This search determines the share of Zn replaced by Cd that gives ZnSe (zinc blende) a band gap of 2.4 eV within 0.1 eV. Each run is an HSE06@PBE calculation in GPAW 26.7.0. Geometries come from a prior relaxation with PBEsol. The available settings are limited to 0, 25, 50, 75 and 100 %.

At 75 %, the first calculation gives 1.6 eV.
Too low so far. To find out which way to go, a second run is made at 25 %, with the result 2.1 eV.
The change was in the right direction but too small. A run further on, at 0 %, gives 2.4 eV.
The result lies close enough to the target of 2.4 eV, so no further run is needed.

The following table gives every run described above, in chronological order.

```
share replaced (%)  band gap (eV)
75                            1.6
25                            2.1
0                             2.4
```